This section determines, by calculation with LDA in VASP 6.6.1, the share of Zn replaced by Be that gives ZnSe (zinc blende) a lattice parameter a of 5.21 Å to within 0.02 Å. At settings other than 0, 25, 50, 75 and 100 %, no runs could be done.

A first run is made at 100 %. It gives 5.09 Å. At the outermost setting the first result falls short of the target. The remaining candidates all lie on one side of it, so 75 % follows, with the result 5.22 Å. This result is close enough to the target of 5.21 Å, so the search stops here, after two runs in total.